Identifying, among crystals of three elements, a crystal with a given band gap

The question is which of 13 crystals of three elements has a band gap of 1.957 eV, within 0.080 eV. The band gap is calculated with PBEsol in ABINIT, one candidate at a time.

The table below lists the candidates together with their formation energy, taken from earlier calculations.

```
candidate  structure  formation energy (eV/atom)
LaLuO3          Imma                     −3.5230
BiSbTe3         C2/m                     −0.0132
ScInN2        P4/mmm                     −0.9112
Al3B2P5          R3m                     −0.2406
Ga6As5P         P3m1                     −0.3237
Nb6AlAs         Pm-3                     −0.3086
LiVF3            R-3                     −2.6177
MnAg2Sn      Heusler                      0.1749
Al3As2P        I-4m2                     −0.4778
ZrWTe8          P422                     −0.2808
MgZnSe2        Fd-3m                     −0.8091
NbCuO3          R-3c                     −1.9376
HfZnN2      I4_1/amd                     −1.0651
```

For crystals of three elements, earlier calculations indicate that the band gap is mostly smaller where the formation energy is higher. The search made use of this. Starting with Ga6As5P, the calculation gives a band gap of 0.572 eV. The result lies below the target, and the search moves to a lower formation energy. For NbCuO3 (−1.9376 eV/atom) the calculation yields 0.345 eV. The outcome for NbCuO3 runs counter to the expected trend, so the formation energy cannot be the sole guide. Since the value falls short of the target, the next candidate is LaLuO3, whose formation energy is lower at −3.5230 eV/atom. Its result is 3.564 eV. According to a linear estimate, the target corresponds to a formation energy of about −2.7315 eV/atom. The candidate closest to this among those left is LiVF3 (−2.6177 eV/atom), with a result of 1.965 eV. This crystal is therefore the one that was sought, and the search ended there.